### Screening crystals of space group P6_3/mmc for a target density

Which of 16 crystals of space group P6_3/mmc has a density of 2.105 g/cm³, within 0.300 g/cm³? The density is calculated with vdW-DF-cx in SIESTA 5.4.2, one candidate at a time. The mean atomic mass of each candidate is already known and is listed below.

| candidate | mean atomic mass (u) |
|---|---|
| TaSn | 150 |
| WS2 | 83 |
| CaAuAs | 104 |
| ZrSi | 60 |
| Nb2Al3Pt | 77 |
| Si | 28 |
| LiNbO2 | 33 |
| CuSe | 71 |
| MoTe2 | 117 |
| BaS | 85 |
| BN | 12 |
| Ru | 101 |
| Na3P | 25 |
| ScAgO2 | 46 |
| ScN | 29 |
| InSe | 97 |

The choice of candidates follows a trend seen in earlier results for crystals of space group P6_3/mmc, where a higher mean atomic mass mostly goes with a higher density. The calculation for InSe, chosen first, gives a density of 5.433 g/cm³. Since the value exceeds the target, a crystal with a lower mean atomic mass is chosen next. This is ScAgO2, at 46 u, which gives 5.597 g/cm³. Contrary to expectation, ScAgO2 gave a result further from the target, so the mean atomic mass is not the sole determinant. The search proceeds. Since the value exceeds the target, a crystal with a lower mean atomic mass is chosen next. This is BN, at 12 u, which gives 2.382 g/cm³. At 2.382 g/cm³, the result for BN meets the target. In total, three runs were made.